The aim was to find the biaxial strain in the (0001) plane at which Cr2SbTe (P-6m2) attained a mean nearest-neighbour distance of 2.82 Å within 0.01 Å. Calculations were performed with r2SCAN in VASP. Only the settings -2.4, -1.2, 0, +1.2 and +2.4 % were available for the calculations.

The search began at 0 %, which gave 2.80 Å.

It is known that stretching a crystal usually moves its atoms apart. As the current value was too low, +1.2 % was tried next and yielded 2.82 Å.

With this value within the tolerance, the search ended.